For NaCdSb (Pnma), we search for the biaxial strain in the (100) plane that brings the density to 5.53 g/cm³, within 0.02 g/cm³. Each run uses r2SCAN+D3(BJ) in the unnamed plane-wave code. The available runs use -2.4, -1.2, 0, +1.2 and +2.4 %, and nothing lies in between.

We start at 0 % and obtain 5.44 g/cm³. The current result is too low. Since stretching a crystal usually lowers its density, the next run moves to -2.4 %, which gives 5.62 g/cm³. From a straight line through the last two points, the target lies at about -1.2 %. The nearest setting, -1.2 %, gives 5.53 g/cm³. The search ends after three runs, at -1.2 %, where the value of 5.53 g/cm³ meets the target of 5.53 g/cm³.

The following table collects all the runs from this section in the order of calculation.

| strain (%) | density (g/cm³) |
|---|---|
| 0 | 5.44 |
| -2.4 | 5.62 |
| -1.2 | 5.53 |